Dependence of the minimum optical phonon frequency of PdS (NiAs type) on biaxial strain in the (0001) plane

The biaxial strain in the (0001) plane at which the minimum optical phonon frequency of PdS (NiAs type) reaches 88 cm⁻¹, within 1 cm⁻¹, is sought by calculations with PBEsol in VASP. Calculations can be carried out at -2, -1, 0, +1 and +2 % and at no other settings.

The initial calculation is performed at -1 % and yields 94 cm⁻¹.

The value exceeds the target. Since the direction is not known from a single run, a second run is made at 0 %, giving 88 cm⁻¹.

This is within the tolerance, and the search ends after two runs.